Using HISS in the unnamed code, I searched for the biaxial strain in the (110) plane that brings the density of RuSn2 (I4/mcm) to 10.11 g/cm³, within 0.03 g/cm³. The settings are limited to -2, -1, 0, +1 and +2 %, so any run has to use one of them.

The first run, at 0 %, gave 9.87 g/cm³. At this point the result was too low. It is known that stretching a crystal usually lowers its density, and that told me which side to search on. The next setting was −2 %, with a result of 10.13 g/cm³. Since this lies within the tolerance, no further runs were needed. The search took two runs in total. Exactly 10.11 g/cm³ would be reached at about −1.85 %, by interpolation between the runs.